# Target minimum direct gap of GaAgTe2 (I-42d): scan over pressure

We searched for the pressure that brought the minimum direct gap of GaAgTe2 (I-42d) to 1.26 eV, within 0.01 eV, using HSE06 calculations in VASP. Calculations were possible only at 0, 0.5, 1 and 2 GPa, so the search was restricted to these settings.

A first run was made at 0 GPa. It gave 1.19 eV. The opening run sat at one end of the range of settings, and its result was too low. That left settings on one side only, and the run at 0.5 GPa that followed gave 1.23 eV. The last two runs, joined by a straight line, pointed to about 0.88 GPa. The next run was therefore made at 1 GPa, the nearest available setting, and gave 1.26 eV. This was close enough to the target, and we stopped the search at that point.